## Which of the chlorine-doped crystals has the desired substitution energy?

To find a substitution energy of 0.99 eV, within 0.20 eV, among 9 chlorine-doped crystals, I ran PBE calculations in VASP 6.6.1 for one candidate after another.

Listed here is the change in volume per atom of each candidate, as obtained in earlier calculations.

| candidate | crystal structure | defect | change in volume (%) |
|---|---|---|---|
| ZrSiS | P4/nmm | Cl-doped, cell of 24 atoms | 0.5 |
| MgHgS2 | R3m | Cl-doped, cell of 28 atoms | 2.9 |
| Mg5ZnO6 | C2/m | Cl-doped, cell of 24 atoms | 9.4 |
| PbSe | rock salt | Cl-doped, cell of 32 atoms | 0.3 |
| ZnGaTlO4 | R3m | Cl-doped, cell of 28 atoms | 4.9 |
| PtIrO4 | P-42_1m | Cl-doped, cell of 24 atoms | 4.7 |
| ZnGeSeC | R3m | Cl-doped, cell of 28 atoms | 0.5 |
| Ti3CN2 | P-3m1 | Cl-doped, cell of 24 atoms | 5.0 |
| TiO2 | P4_2/mnm | Cl-doped, cell of 24 atoms | 5.4 |

Among chlorine-doped crystals, a larger change in volume per atom has generally gone together with a higher substitution energy in earlier results. The selection here is guided accordingly.

The calculation for Cl-doped TiO2, the first candidate, gives 3.02 eV. Since the result is above the target, I chose a crystal with a smaller change in volume per atom, namely Cl-doped ZrSiS (0.5 %), which gave 0.86 eV. This is the crystal in question, and the search ends after two runs.